# Strain along [001] under uniaxial stress and the transverse strain of TiO2 (I4_1/amd)

For TiO2 (I4_1/amd), the strain along [001] under uniaxial stress is varied until the transverse strain reaches −0.683 %, within 0.070 %. Each value comes from PET-MAD-S 1.6 in UPET 0.3.1. Runs are only possible at the settings -2.4, -1.2, +1.2 and +2.4 %.

A first run at +1.2 % yields −0.339 %. So far the result is too high. It is known that a crystal that is stretched in one direction usually shrinks across it, so +2.4 % is the next setting to try. It gives −0.692 %. This is within the tolerance, so the search ends.